Calculations with EDIP in LAMMPS are used to find the strain along [1-100] under uniaxial stress at which the volume per atom of SiC (wurtzite) equals 10.52 Å³ within 0.01 Å³. The choice is limited to -1.2, 0, +1.2 and +2.4 %, since calculations are possible at these settings and at no others.

Starting at 0 %, the result is 10.38 Å³.

It is known that stretching a crystal usually gives it more volume. Because the current value is too low, the next run used +2.4 % and obtained 10.52 Å³.

Since the result is within the tolerance, the search ends.